Question: at which pressure does the change in volume per atom of VFeNiSi (I-4m2) reach -4.275 %, within 0.300 %? Calculations with PBE in VASP 6.6.1 answer it. Runs are possible only at 4, 8, 12 and 16 GPa.

Starting at 8 GPa, the calculation returns -3.493 %.

That is too high. One run does not show which way to go, so a second run follows at 16 GPa. It gives -6.395 %.

A linear estimate places the target at about 10.2 GPa. Since 12 GPa is the nearest available setting, the next run uses it and gives -5.006 %.

The target, -4.275 %, falls between two neighbouring settings, 8 GPa and 12 GPa. Neither result lies within the tolerance, so no setting fits. 12 GPa comes nearest with -5.006 %. By linear interpolation, the target corresponds to about 10.1 GPa.